## Choosing the biaxial strain in the (001) plane that gives MgF2 (rutile) a wanted mean nearest-neighbour distance

We look for the biaxial strain in the (001) plane at which MgF2 (rutile) has a mean nearest-neighbour distance of 1.9819 Å. A deviation of up to 0.0020 Å is accepted. The calculations use MACE-MPA-0 in MACE 0.3.16. We can run calculations at the following settings only: -2, -1, 0, +1 and +2 %.

The first run is at 0 %. It gives 2.0201 Å. The last value was too high. It is known that stretching a crystal usually moves its atoms apart. We therefore try −1 %. With this setting the result is 2.0001 Å. The last two runs define a straight line. That line meets the target at about −1.9 %. The next run is at the nearest available setting, −2 %, and gives 1.9809 Å. The result falls inside the tolerance. The search is complete.